The aim was to find the biaxial strain in the (11-20) plane at which the mean nearest-neighbour distance of YGaN2 (P3m1) reached 2.042 Å, within 0.002 Å. Calculations with PET-OMat-S in UPET 0.3.1 were used to answer this. The set of settings at which runs could be made was restricted to -2.25, -1.5, -0.75 and 0 %.

Starting at 0 %, the calculated value was 2.046 Å.

Because stretching a crystal usually moves its atoms apart, a result that was too high indicated which side to search next. The workflow ran −0.75 % and obtained 2.036 Å. The workflow stopped without success. Neither −0.75 % nor 0 %, adjacent among the available settings, gave a result within the tolerance, although the target of 2.042 Å lay between them. 0 % was the closer, giving 2.046 Å. A linear estimate put the matching setting at about −0.30 %.